The aim is to find the strain along [11-20] under uniaxial stress at which ZnHgS2 (P3m1) has a transverse strain of 0.27 % to within 0.07 %. Each run is a PET-OMat-S+D3(BJ) calculation in UPET 0.3.1. Only -2, -1, +1 and +2 % can be used as settings for the runs.

The search begins at -2 %, with a result of 0.63 %. Because a crystal that is stretched in one direction usually shrinks across it, a value that is too high points to -1 % as the next setting. That run gives 0.31 %. With the result this close to 0.27 %, within the tolerance, no further runs are needed. The search took two runs.